The question: at which biaxial strain in the (001) plane does the Fermi velocity of In2CO (P4/mmm) reach 7.39 ×10⁵ m/s, within 0.05 ×10⁵ m/s? Calculations with PBE in SIESTA answer it. Only the settings -2, -1, 0, +1 and +2 % are open to us.

The search starts at 0 %, which gives 7.89 ×10⁵ m/s. This value is too high. One run does not show which way to go. So a second run is made at -1 %, and it gives 8.14 ×10⁵ m/s.

By a linear estimate, the target lies at about +2.0 %. The nearest setting available is +2 %, which yields 7.37 ×10⁵ m/s. The target was 7.39 ×10⁵ m/s. This result lies within the tolerance, so we stop after three runs.

For reference, the next table gathers all of these runs in the order in which they were done.

```
strain (%)  mean Fermi velocity (×10⁵ m/s)
0                                     7.89
-1                                    8.14
2                                     7.37
```